This entry searches 12 crystals of space group Cmmm for one with a Young's modulus of 107.1 GPa, within 10.0 GPa. Each candidate is calculated in turn with r2SCAN in the unnamed plane-wave code. From earlier calculations, the candidates have the following values of mean nearest-neighbour distance.

```
candidate    mean nearest-neighbour distance (Å)
Cs2Rb3KBr6                                  3.57
CoIr2Sn3                                    2.66
ZrGeO4                                      1.94
Ti3NbN4                                     2.12
Mg7ZnSe8                                    2.71
MnCd2Re5Ge4                                 2.61
HfGeO4                                      1.93
ThMoB4                                      2.06
TiGeO4                                      1.91
TiSi2SnO8                                   1.83
Zr3HfN4                                     2.27
NbAl6W                                      2.69
```

For crystals of space group Cmmm, earlier results point to a simple pattern: the mean nearest-neighbour distance and the Young's modulus tend to move in opposite directions. A larger mean nearest-neighbour distance mostly means a lower Young's modulus, and the choice follows from that. The first crystal calculated is HfGeO4. Its Young's modulus is 315.2 GPa. To bring the value down, a crystal with a larger mean nearest-neighbour distance is needed. NbAl6W, with a mean nearest-neighbour distance of 2.69 Å, gives 250.4 GPa. That is too high, so the next candidate has a larger mean nearest-neighbour distance: Cs2Rb3KBr6, with 3.57 Å. It gives 23.5 GPa. Since the result is below the target, a crystal with a smaller mean nearest-neighbour distance comes next. Mg7ZnSe8, at 2.71 Å, gives 109.8 GPa. That matches 107.1 GPa within the tolerance, so this crystal is the one sought, found after four runs.